### Determination of the strain along [010] under uniaxial stress at which Ge2N2O (Cmc2_1) attains a target density

The aim was to find the strain along [010] under uniaxial stress for which the density of Ge2N2O (Cmc2_1) equals 4.513 g/cm³ to within 0.008 g/cm³. To this end, PET-MAD-S 1.6 calculations were run with UPET 0.3.1. For this search, computations are limited to the settings -2, -1, 0, +1 and +2 %.

A first calculation was made at 0 %, yielding 4.570 g/cm³. So far the result is too high. It is known that stretching a crystal usually lowers its density. Accordingly, +1 % is chosen as the next setting, and 4.537 g/cm³ is obtained. The last two results, joined by a straight line, place the target at about +1.7 %. At +2 %, the nearest setting available, 4.499 g/cm³ was obtained. No setting is found that meets the tolerance. The results for the neighbouring settings +1 % and +2 % enclose the target of 4.513 g/cm³ without reaching it closely enough. The best result, 4.499 g/cm³, is recorded for +2 %. Linear interpolation gives about +1.6 % as the point where the target would be met.